The question here is the biaxial strain in the (0001) plane at which the volume per atom of SnS2 (R-3m) comes to 22.719 Å³, within 0.050 Å³. It is answered by calculations with PET-MAD-S 1.6+D3(BJ) in UPET. Calculations can be done at -1.6, -0.8, 0, +0.8 and +1.6 % and at no other setting.

At 0 %, the first run gives 22.928 Å³. It is known that stretching a crystal usually gives it more volume. With the current value too high, the search continues at -1.6 %, which yields 22.456 Å³. A straight line through the two latest results crosses the target near -0.71 %. The closest available setting is -0.8 %, and it yields 22.692 Å³. The run at -0.8 % gives 22.692 Å³, which meets the target. The search took three runs.